Task: among 13 films that contain antimony, identify one whose electron affinity is 3.600 eV to within 0.030 eV. The electron affinity is obtained with revTPSS calculations in VASP, one crystal at a time. Before these calculations, the structures were relaxed with r2SCAN.

The following table lists the band gap for each candidate, taken from earlier calculations.

```
candidate           crystal structure                     film  band gap (eV)
AlGa2Sb2As(100)                  Imm2                    8.6 Å          0.560
AlGa4Sb2As3(11-20)                R3m                    8.3 Å          0.876
AlGa2In2Sb5(11-20)                R3m                    9.0 Å          0.755
In3Sb2As(010)                    Imm2                   20.3 Å          0.222
Al5SbAs3P(11-20)                  R3m                    4.0 Å          2.043
AlInSbP(11-20)                    R3m                    4.3 Å          1.754
Al2InSb2As(010)                    Cm                    8.7 Å          0.945
AlGa4Sb5(100)                    Imm2                    8.7 Å          0.670
Al7Sb2As5(110)                      –  14 Å, Sb at the surface          0.351
InSb(110)                 zinc blende                    9.3 Å          0.808
PtSbAs(001)                     P2_13                    6.2 Å          0.337
Al4SbAsP2(11-20)                  R3m                    6.1 Å          0.156
Al4GaSb5(100)                    Imm2                    8.7 Å          0.767
```

Among films that contain antimony, a larger band gap has mostly gone with a smaller electron affinity in earlier results, and we use this to choose.

The first candidate is In3Sb2As(010). Its electron affinity comes out at 4.365 eV. Too high. We therefore take AlGa4Sb2As3(11-20), whose band gap is larger (0.876 eV), and obtain 4.005 eV. A straight line through the last two results puts the target at a band gap of about 1.612 eV. Of those left, AlInSbP(11-20) is nearest (1.754 eV) and gives 3.608 eV. That matches the target within the tolerance, and the search is complete after three runs.